A crystal with a formation energy of -2.9572 eV/atom (tolerance 0.1000 eV/atom) is sought among 11 crystals that contain titanium. Each candidate is calculated in turn, using SevenNet-0 in SevenNet. The mean atomic mass, already known, is listed for each candidate:

| candidate | structure | mean atomic mass (u) |
|---|---|---|
| ZrTiO4 | P2_1/c | 34 |
| Hf2TiMoSi8 | P2 | 60 |
| ZrTiPb2O6 | I4mm | 65 |
| Zr3TiO8 | Pmm2 | 37 |
| HfTiTaNbN4 | P2 | 70 |
| Sr2TiNbO6 | Fm-3m | 41 |
| TiTa2C3 | P-3m1 | 74 |
| Hf2TiNb2N5 | Immm | 66 |
| HfTiTaNbO8 | P-1 | 52 |
| HfTi3O8 | P2 | 38 |
| Ti3Ta4C7 | Cm | 68 |

Among crystals that contain titanium, earlier results indicate that a higher mean atomic mass mostly goes with a higher formation energy. The choice of candidates was guided by this.

Starting with HfTiTaNbN4, a formation energy of -1.4005 eV/atom is obtained. The value exceeds the target. A lower mean atomic mass is chosen, that of Sr2TiNbO6 (41 u), giving -2.9934 eV/atom. This result meets the target of -2.9572 eV/atom, so the crystal sought has been found, after two runs.